Calculations with PBE, run in VASP, are used to find the strain along [001] under uniaxial stress that brings the uniaxial stress of Rb2Mg2BiSb (P4mm) to −0.475 GPa, allowing 0.040 GPa either way. The calculations can only be run at a fixed set of settings, however: -2, -1, +1 and +2 %.

The first run, at +2 %, gives 0.370 GPa. Because more stretching needs more tensile stress, a value that is too high points towards −1 %. Running that setting yields −0.220 GPa. A linear estimate from the last two runs points to roughly −2.3 %, so the next run is at −2 %, the nearest available, giving −0.459 GPa. Close enough to the target of −0.475 GPa, that result ends the search.